Question: at which share of S replaced by Te does the Young's modulus of PbS (rock salt) reach 70.56 GPa, within 0.40 GPa? Calculations with PBEsol in SIESTA are used to answer it. Runs are possible only at the following settings: 0, 25, 50, 75 and 100 %.

Starting point: 50 %, with a result of 71.30 GPa. Above target. To find the direction, the next run is made at 0 %, which gives 86.29 GPa. The value moved away from the target, so the setting is changed the other way, to 75 %. Result: 69.51 GPa. Neither 50 % nor 75 % reaches the tolerance, although the target of 70.56 GPa lies between their results and the two settings are neighbours. The search therefore ends without a match. Closest: 50 %, with 71.30 GPa. By linear interpolation, the target would be reached at about 60 %.